Problem: determine the share of Ga replaced by Al that gives GaPO4 (P3_121) a band gap of 5.580 eV ± 0.050 eV. Method: LAK, as run in VASP. Structural relaxation preceded the calculations and was done with PBE. For this question, the available settings are 0, 33.3, 66.7 and 100 % only.

The search starts at 33.3 %. The result there is 5.268 eV. The target is higher than this. A second run, at 0 %, is needed to see in which direction to proceed, and it gives 5.048 eV. From a linear estimate based on the last two runs, the target should be reached at roughly 81 %. The nearest available setting is 66.7 %, so the next run is made there. It gives 5.565 eV. The result lies within the tolerance of the target value, and the search stops after three runs.